This search looks for the biaxial strain in the (10-10) plane that brings the minimum direct gap of AlGaO3 (R32) to 5.313 eV, to within 0.006 eV, using r2SCAN calculations in the unnamed plane-wave code. Runs are available only at the following settings: -3.6, -2.4, -1.2 and 0 %.

At 0 %, the first run yields 5.105 eV. With the first run at an end of the range and its value too low, only one direction is left to explore. The workflow continues with −1.2 %: 5.226 eV. The last two runs define a straight line that meets the target at about −2.1 %. The nearest possible setting, −2.4 %, yields 5.302 eV. The direction was right, the step too small. Continuing to −3.6 % gives 5.316 eV. With this result inside the tolerance, the workflow finishes after four runs.